**Pressure as a control parameter for the density of TiSnPb2O6 (P4mm)**

The aim was to identify the pressure at which TiSnPb2O6 (P4mm) has a density of 9.107 g/cm³, within 0.030 g/cm³. To this end, LDA calculations were carried out with SIESTA 5.4.2. The search is limited to the values 0, 3, 6 and 12 GPa, at which calculations can be performed.

At 0 GPa, a value of 8.799 g/cm³ was obtained. The value obtained so far was too low. Since pressure raises the density, the search moved to 6 GPa, which gave 9.126 g/cm³. With this value, the target is reproduced within the tolerance, and the search was terminated.